**Finding a target surface energy among films that contain tin**

I want to find which of 16 films that contain tin has a surface energy of 0.749 J/m², within 0.070 J/m². I calculate the surface energy for one candidate at a time with PBE in VASP. I collected the mean nearest-neighbour distance of the candidates from earlier calculations:

\begin{tabular}{lrrr}
\hline
candidate & crystal structure & film & mean nearest-neighbour distance (Å) \\
\hline
Mg2Sn(111) & antifluorite & 7.9 Å & 2.8841 \\
Si5SnC2(010) & Cm & 5.4 Å & 2.0191 \\
GeSnC2(11-20) & R3m & 5.1 Å & 1.7460 \\
Zr2SiSnO8(100) & I-4m2 & 10.2 Å & 1.8575 \\
CuAuSn2(10-10) & P-3m1 & 14.9 Å & 2.6899 \\
Sn3Te2Se(11-20) & P-3m1 & 4.5 Å & 2.8752 \\
HfSn3O8(010) & Cmmm & 10.3 Å & 2.0379 \\
MgCuSn(110) & half-Heusler & 4.4 Å & 2.6334 \\
LiCuSn2(11-20) & P-3m1 & 6.4 Å & 2.6603 \\
Mg2SiSnN4(100) & I-4 & 11.8 Å & 1.8772 \\
HfNiSn(110) & half-Heusler & 10.8 Å & 2.5894 \\
Sn3TeSe2(11-20) & P-3m1 & 4.4 Å & 2.8089 \\
Rb2SnF6(10-10) & P-3m1 & 16.1 Å & 2.2227 \\
VCo2Sn(110) & Heusler & 6.4 Å & 2.5174 \\
SiSnC2(11-20) & P3m1 & 5.0 Å & 1.9049 \\
PbSnS2(11-20) & R-3m & 8.4 Å & 2.6806 \\
\hline
\end{tabular}

Previous results for films that contain tin link a larger mean nearest-neighbour distance with a lower surface energy in most cases, and I choose the next candidate with that in mind. I started with Mg2SiSnN4(100) and got 2.768 J/m². That is too high, so next is a crystal with a larger mean nearest-neighbour distance: Sn3Te2Se(11-20), at 2.8752 Å. It gives 0.148 J/m². The last two results point, along a straight line, to a mean nearest-neighbour distance near 2.6463 Å. I ran MgCuSn(110), whose mean nearest-neighbour distance is 2.6334 Å, and got 0.798 J/m². This is within tolerance, so the search ends here after three runs.